The goal is a volume per atom of 23.01 Å³ for Sn2SeS3 (Cm), within 0.05 Å³. We change the biaxial strain in the (100) plane and calculate the volume per atom with MACE-MPA-0+D3(BJ), using MACE. Pick the setting from this list: -1.5, -0.75, 0, +0.75 and +1.5 %. Other values cannot be run.

The search starts at -1.5 %, with a result of 22.50 Å³. With 0 % we get 23.00 Å³. We chose this setting because the last value was too low and stretching a crystal usually gives it more volume. This is within the tolerance, so the search ends.